**Matching a wanted volume per atom within crystals of space group Cm that contain arsenic**

The task is to find a volume per atom of 25.069 Å³, within 0.300 Å³, among 17 crystals of space group Cm that contain arsenic. Candidates are calculated one at a time using MACE-MPA-0+D3(BJ) in MACE 0.3.16. The table below lists the mean atomic mass of each candidate, which is already known:

```
candidate       mean atomic mass (u)
Al2GaIn2As5                     72.8
GaIn2Sb2As                     103.0
AlGa3In2Sb3As3                  88.0
Ga3In3AsP5                      65.3
Mn2CuAsSe4                      70.5
GaInSbAs                        95.3
Al6SbAsP4                       40.2
Zn3In3AsP2Te3                   88.4
Al3In3Sb3As2P                   81.0
Al8AsP7                         31.7
Al2GaSbAs2                      65.9
In3AsPN                         77.4
Al6SbAs3P2                      47.5
Al3Ga2As3P2                     50.7
As2Se2S                         68.0
In8AsP7                         75.6
Ga8AsP7                         53.1
```

The choice is guided by earlier results for crystals of space group Cm that contain arsenic: where the mean atomic mass is higher, the volume per atom is mostly larger as well.

1. We begin with GaIn2Sb2As, which gives 30.536 Å³.
2. To bring the value down, the next candidate has a lower mean atomic mass. This is As2Se2S at 68.0 u, giving 23.567 Å³.
3. A straight line through the last two results puts the target at a mean atomic mass of about 75.5 u. Of the remaining candidates, In8AsP7 comes nearest (75.6 u), and it gives 26.249 Å³.
4. From the last two results, a linear estimate points to a mean atomic mass of roughly 72.3 u. Among those left, Al2GaIn2As5 is closest with 72.8 u. It returns 24.913 Å³.

The result is close enough to 25.069 Å³, and this crystal completes the search.